Among 10 crystals of space group P4/mmm, I looked for one with a net spin moment per atom of 1.24 μB, within 0.08 μB, calculating one at a time with PBEsol in GPAW 26.7.0.

Earlier calculations already give the density of states near the Fermi level of every candidate, listed below.

| candidate | DOS within 0.2 eV of the Fermi level (states/eV per atom) |
|---|---|
| Fe6NiPd | 1.006 |
| FePd | 0.632 |
| FeNiPd2 | 0.799 |
| MnFe6Pd | 1.161 |
| VRuBi2O6 | 0.615 |
| LaRu2BiO6 | 0.803 |
| Sc2V2CoCu | 0.784 |
| FePd6Pt | 1.169 |
| Sr2TiVO6 | 0.252 |
| TiRuBi2O6 | 0.465 |

For crystals of space group P4/mmm, previous results suggest that the density of states near the Fermi level and the net spin moment per atom mostly rise together. Candidates with a higher density of states near the Fermi level should therefore have a larger net spin moment per atom, and I chose on that basis.

I started with FePd, which gave 1.62 μB. That is too high, so the next candidate needed a lower density of states near the Fermi level: TiRuBi2O6, with 0.465 states/eV per atom. It gave 0.05 μB. The last two results, joined by a straight line, point to a density of states near the Fermi level of about 0.592 states/eV per atom. Among those left, VRuBi2O6 is closest with 0.615 states/eV per atom. Its result was 0.06 μB. The search has come to an end without a match. Going by the results so far and the rule that guided the search, the crystal we want should have a density of states near the Fermi level between 0.615 states/eV per atom and 0.632 states/eV per atom, but none of the untried candidates falls in that range. The closest I got was FePd, at 1.62 μB.